The question is which thickness of a film with (110) faces gives ZnO (zinc blende) a minimum direct gap of 1.156 eV, to within 0.010 eV. I answered it with TPSS calculations in VASP. The structures were relaxed with r2SCAN beforehand. Runs are only available at 6.4, 8, 9.7 and 11.3 Å.

The first run, at 6.4 Å, gives 1.443 eV. The value from the first run, at the edge of the available settings, is too high. That leaves one direction only, and 8 Å gives 1.315 eV. Not far enough yet. Going further, to 9.7 Å, gives 1.218 eV. Correct direction, too small a step. Next run at 11.3 Å: 1.149 eV. Close enough to 1.156 eV, so that ends the search after four runs.